For NaCl (rock salt), at which pressure does the band gap come to 6.440 eV within 0.030 eV? This is settled by r2SCAN calculations in VASP. Only 0, 1, 2, 3 and 4 GPa are on offer as run settings.

A first calculation at 1 GPa comes out at 6.189 eV. The result falls short of the target, but one run alone says nothing about the direction, so 2 GPa is tried next and gives 6.328 eV.

By a linear estimate the target sits at about 2.8 GPa, so the next run is at the nearest available setting, 3 GPa. Result: 6.450 eV. Inside the tolerance, so no further runs are needed. Three runs in all.